## TaW3Si7Ge (Cm): mean nearest-neighbour distance against strain along [010] under uniaxial stress

At which strain along [010] under uniaxial stress does the mean nearest-neighbour distance of TaW3Si7Ge (Cm) reach 2.608 Å, within 0.001 Å? Calculations with PET-OMAD-S in UPET answer this. Calculations can be done for 0, +1.5, +3 and +4.5 % and for no other setting.

We start at 0 %. The result is 2.616 Å. The first run at an extreme setting gave a value that was too high. This leaves settings on one side only. We therefore try +1.5 %. The result is 2.614 Å. That step helped, but not enough. We go on to +4.5 %. There the value is 2.608 Å. This is close enough to the target of 2.608 Å. The search is complete.